At what biaxial strain in the (001) plane is the volume per atom of SrCu2Sb2 (P4/nmm) equal to 22.34 Å³, within 0.02 Å³? We settle this with r2SCAN calculations in VASP. Keep in mind that the runs are limited to -1, -0.5, 0, +0.5 and +1 %.

At 0 %, the first result is 22.47 Å³.

The current value is too high. From physics, stretching a crystal usually gives it more volume, so the search moves on to -1 %. The result is 22.24 Å³.

Drawing a straight line through the last two results, we expect the target at about -0.57 %. At -0.5 %, the nearest setting we can use, the result is 22.35 Å³.

That meets the target, so we stop after three runs.